At what biaxial strain in the (100) plane does the density of Fe6CoPt (P4/mmm) reach 10.015 g/cm³, within 0.010 g/cm³? Calculations with PET-OMat-S in UPET 0.3.1 are used to answer this. The available settings are limited to -0.8, 0, +0.8 and +1.6 %.

A first calculation at 0 % gives 9.909 g/cm³. Given that stretching a crystal usually lowers its density and that the present value is too low, the next run uses −0.8 %. Its result is 10.010 g/cm³. With 10.010 g/cm³ at −0.8 %, the target of 10.015 g/cm³ is met after two runs.